Selection from crystals that contain lithium by volume per atom

Among 11 crystals that contain lithium, one with a volume per atom of 12.7 Å³ within 0.5 Å³ is searched for. Each candidate is calculated in turn with PBEsol using VASP 6.6.1.

The mean atomic mass, already known for each candidate, is listed below.

```
candidate                  mean atomic mass (u)
CaLiH3 (cubic perovskite)                    10
LiIn3Ni6Sb3 (P-6m2)                          82
LiMo6Se8 (R-3)                               81
CsLi2CuS2 (P-6m2)                            46
LiCuO4 (Amm2)                                22
Li3BiO4 (Pmn2_1)                             37
Li2MoGeSe6 (R-3)                             66
Na4LiF5 (R-3m)                               19
Li4ClF3 (Pm-3m)                              15
SrLiP (P6_3/mmc)                             42
LiAuBr2 (R-3m)                               91
```

The choice is guided by a trend seen in earlier results for crystals that contain lithium: the mean atomic mass and the volume per atom mostly rise together.

A volume per atom of 9.2 Å³ is obtained for LiCuO4, the first candidate. Too low. A higher mean atomic mass is chosen next, that of CsLi2CuS2 (46 u), which yields 22.0 Å³. From a straight line through the two latest results, a mean atomic mass of about 29 u is expected. Of the remaining crystals, Li3BiO4 (37 u) is nearest, giving 11.9 Å³. A linear estimate from the last two results places the target near a mean atomic mass of 38 u. The closest remaining candidate, SrLiP at 42 u, yields 21.6 Å³. For the target of 12.7 Å³, the search was concluded without a result. It is inferred from the computed values and the search rule that a mean atomic mass between 37 u and 42 u would be needed. No untried candidate is found in that window. The closest computed value, 11.9 Å³, belongs to Li3BiO4.